Finding the pressure that gives SrZn2Sb2 (P-3m1) a chosen lattice parameter c

Suppose we need the lattice parameter c of SrZn2Sb2 (P-3m1) to be 7.4849 Å, within 0.0200 Å. We find the pressure that achieves this by calculating with PBEsol in the unnamed code at one setting after another. Only a fixed set of settings is available for the runs, namely 0, 2, 4, 6 and 8 GPa.

The first run, at 0 GPa, gives 7.6032 Å. The result so far is too high. Since pressure usually shortens the lattice parameters, the next setting should lie on the side that corrects this, so we ran 4 GPa, which gave 7.3768 Å. The last two runs define a straight line, and it meets the target at about 2.1 GPa. Since 2 GPa is the nearest setting we can use, we run there and find 7.4799 Å. This result meets the target within the tolerance, so we stopped the search at this point.